For NbP (I4_1md), the pressure is varied until the maximum zone-centre phonon frequency without LO shift comes to 381.82 cm⁻¹ within 0.80 cm⁻¹. Method: PBE, program: CP2K 2026.2. Calculations can be carried out at 0, 2, 4 and 6 GPa and at no other settings.

A first run at 6 GPa gives 396.96 cm⁻¹. With the first value too high and the first setting already at the edge of the range, all remaining candidates lie on one side. The run at 2 GPa followed, giving 386.03 cm⁻¹.

A straight line through the last two runs reaches the target at about 0.5 GPa. The nearest available setting, 0 GPa, gives 381.29 cm⁻¹. The result lies within the tolerance of the target, so the search was ended after three runs.